### The biaxial strain in the (001) plane needed for a target in-plane stress in ZrSO (P4/nmm)

We want the biaxial strain in the (001) plane at which ZrSO (P4/nmm) has an in-plane stress of -3.265 GPa, to within 0.600 GPa. To find it we run LDA in CP2K 2026.2 at several settings. Only -1.5, -0.75, +0.75 and +1.5 % are available as settings for a run.

We start at -1.5 % and get -5.923 GPa.

The value so far is too low. Since more stretching needs more tensile stress, the next setting to try is +0.75 %, which gives 2.685 GPa.

From the last two runs, a straight line predicts the target at roughly -0.81 %. The nearest setting on offer is -0.75 %. It yields -2.871 GPa.

That is close enough to -3.265 GPa to count, so the search ends after three runs.